Finding the pressure at which CS14 (R-3m) reaches a target minimum direct gap

We want to know at which pressure the minimum direct gap of CS14 (R-3m) comes to 2.602 eV, allowing 0.010 eV either way. TM calculations in VASP will tell us. The structures used here come from an earlier relaxation with HSE06+D3. In this exercise, calculations are limited to 0, 0.5, 1 and 2 GPa.

The first run, at 0 GPa, gives 2.794 eV. Our first run sat at the end of the range of settings, and its value came out too high. Only settings on one side remain, so we try 0.5 GPa next, which gives 2.747 eV. A straight line through the last two runs reaches the target at about 2.04 GPa. The nearest available setting is 2 GPa, which gives 2.600 eV. We are within the tolerance now, so the search stops here after three runs.